Task: which of 8 crystals of four elements has a band gap of 2.256 eV, within 0.090 eV? We calculate the band gap with LDA in GPAW 26.7.0, one candidate at a time. Here is the formation energy for each candidate, taken from earlier calculations.

| candidate | structure | formation energy (eV/atom) |
|---|---|---|
| Al3BP2N2 | P-4m2 | −0.885 |
| Sr2ZrTiO6 | Fm-3m | −3.589 |
| Zn5CdTe3S3 | P3m1 | −0.540 |
| HfTiSiGe | Pm | −0.772 |
| Rb4WSeO6 | P3 | −1.840 |
| CsPbIBr2 | P4/mmm | −1.429 |
| Mg4NiAg3Sb4 | P-43m | −0.329 |
| GaInBiP | Pmm2 | −0.040 |

Which candidate comes next? For crystals of four elements, earlier results help. A higher formation energy there mostly means a smaller band gap.

1. For Sr2ZrTiO6, the first candidate, the band gap is 2.460 eV.
2. The result is too high. Next comes a crystal with a higher formation energy. We take Rb4WSeO6 (−1.840 eV/atom) and get 2.285 eV.

This value is close enough to 2.256 eV. We have found our crystal.